Candidates from a set of 11 crystals of space group Amm2 are calculated in turn, with MACE-MPA-0 in MACE, until one has a volume per atom within 0.80 Å³ of 8.61 Å³. The candidates and their known mean atomic masses are listed here.

| candidate | mean atomic mass (u) |
|---|---|
| K2TaVO6 | 41 |
| Ni3PtSi2Ge2 | 72 |
| FeWSi2 | 74 |
| HfRh3Ir3As4 | 124 |
| K4Na4I3ClO2 | 50 |
| CdAu2GeTe4 | 136 |
| Ni2Pd4Ge3 | 85 |
| Hf3TiO8 | 59 |
| Ca5ZnO6 | 30 |
| KScTi2O6 | 28 |
| Be3CoO4 | 19 |

The choice is guided by earlier results for crystals of space group Amm2. In these, a higher mean atomic mass mostly accompanies a larger volume per atom. Starting with Ca5ZnO6, the result is 15.92 Å³. This is too high, so a crystal with a lower mean atomic mass is next: Be3CoO4, with 19 u. It gives 8.49 Å³. This crystal is the one sought, and the search ends.